For Te (Pm-3m), the biaxial strain in the (001) plane was sought at which the calculated mean nearest-neighbour distance equals 3.12 Å within 0.01 Å. All runs used PBE in VASP. Only the settings -3.6, -2.4, -1.2 and 0 % were accessible in the calculations.

A value of 3.20 Å is obtained in the first run, at 0 %. It is known that stretching a crystal usually moves its atoms apart. With the current value too high, -2.4 % is chosen next and yields 3.12 Å. That is close enough to 3.12 Å, and the search concludes after two runs.